The goal is to find the pressure at which the mean nearest-neighbour distance of NiCu (R-3m) comes to 2.461 Å, give or take 0.001 Å. The tool for this is PBEsol, run in Quantum ESPRESSO. The calculations could be run only at 0, 2, 4 and 6 GPa.

We start at 0 GPa. The result is 2.471 Å. The result is too high. Basic physics says that pressure usually brings the atoms closer together. This makes 4 GPa the sensible next setting. It returns 2.455 Å. A straight line through the last two runs reaches the target at about 2.5 GPa. The nearest available setting is 2 GPa, which gives 2.462 Å. The value falls within the tolerance. With three runs, the search is complete.

The runs are gathered in the table that follows. Their order matches the order in which they were made.

| pressure (GPa) | mean nearest-neighbour distance (Å) |
|---|---|
| 0 | 2.471 |
| 4 | 2.455 |
| 2 | 2.462 |